The pressure is sought at which the density of Sc (hcp) comes to 3.156 g/cm³, within 0.010 g/cm³. The density is calculated with r2SCAN in the unnamed code. The admissible settings are 0, 1.5, 3 and 4.5 GPa, and no others.

At 0 GPa, the first run gives 2.998 g/cm³. Result so far: too low. Known relation: pressure raises the density. Next setting accordingly: 3 GPa. Value: 3.152 g/cm³. This is close enough to the target, and the search ends here after two runs.